This section locates, by PBE calculations in the unnamed code, the shear strain ε_xy for which the energy above the undeformed crystal of BaS (rock salt) equals 1.5 meV/atom within 0.2 meV/atom. Calculations are available only at +0.29, +0.57, +0.86, +1.14, +1.43, +1.71 and +2 %.

We begin at +0.86 %, which gives 0.6 meV/atom. The value so far is too low. Since the energy rises as the crystal is deformed further, the next run used +1.71 %, which gave 2.3 meV/atom. The runs at +0.86 % and +1.71 % enclose the target. We therefore choose +1.43 %, between them, which gives 1.6 meV/atom. With this, the search for 1.5 meV/atom is complete after three runs.